**Screening crystals of space group I-42m by effective electron mass**

Candidates: 10 crystals of space group I-42m. Target effective electron mass: 0.163 mₑ, within 0.003 mₑ. Method: HSE06 in VASP 6.6.1, one candidate at a time. The minimum direct gap of every candidate is known from earlier calculations. It is listed below.

```json
[
  {"candidate": "Mg2AlCuSe4", "minimum direct gap (eV)": 2.75},
  {"candidate": "CdCu2SnS4", "minimum direct gap (eV)": 1.23},
  {"candidate": "Mg2GaAgS4", "minimum direct gap (eV)": 3.35},
  {"candidate": "Li2HgSiSe4", "minimum direct gap (eV)": 2.33},
  {"candidate": "Mg2AlAgSe4", "minimum direct gap (eV)": 2.92},
  {"candidate": "LiAlCd2Te4", "minimum direct gap (eV)": 2.39},
  {"candidate": "GaCd2AgS4", "minimum direct gap (eV)": 2.12},
  {"candidate": "Mg2AlCuS4", "minimum direct gap (eV)": 3.52},
  {"candidate": "Mg2AlCuTe4", "minimum direct gap (eV)": 2.52},
  {"candidate": "KMg2GaS4", "minimum direct gap (eV)": 3.84}
]
```

For crystals of space group I-42m, minimum direct gap and effective electron mass tend to rise together. Earlier results show a larger minimum direct gap mostly paired with a larger effective electron mass. This steers the choice. Mg2AlCuTe4 is calculated first. It gives 0.170 mₑ. That is too high. The next candidate has a smaller minimum direct gap: LiAlCd2Te4, at 2.39 eV. It gives 0.163 mₑ. This crystal fits the requirement. No further candidates are needed.